We search 13 crystals of space group P4/mmm that contain oxygen for one with a volume per atom of 12.87 Å³, give or take 0.10 Å³, running PET-MAD-S 1.6 in UPET for one candidate at a time. For guidance we list the known mean atomic mass of each candidate:

| candidate | mean atomic mass (u) |
|---|---|
| MoTe2O9 | 41.3 |
| MoS2O9 | 25.3 |
| TiSnPb2O6 | 67.7 |
| SrCaTi2O6 | 31.9 |
| Ba2NbInO6 | 57.8 |
| MgZnO2 | 30.4 |
| NbSnPb2O6 | 72.2 |
| Sr2Ti3PbO9 | 44.7 |
| BaCaTi2O6 | 36.9 |
| La2AlGaO6 | 47.1 |
| Sr2TiNbO6 | 41.2 |
| Na2TiWO6 | 37.4 |
| Re3MoO12 | 52.9 |

For crystals of space group P4/mmm that contain oxygen, earlier results link a higher mean atomic mass to a larger volume per atom in most cases. That guides which candidate comes next.

The calculation for Sr2TiNbO6, our first pick, gives 12.59 Å³. We need a higher value and turn to La2AlGaO6, with a higher mean atomic mass of 47.1 u. It returns 11.22 Å³. La2AlGaO6 goes the wrong way despite its mean atomic mass. The mean atomic mass alone does not decide the outcome, and the search goes on. We need a higher value and turn to TiSnPb2O6, with a higher mean atomic mass of 67.7 u. It returns 12.90 Å³. That matches 12.87 Å³, and the search ends with this crystal after three runs.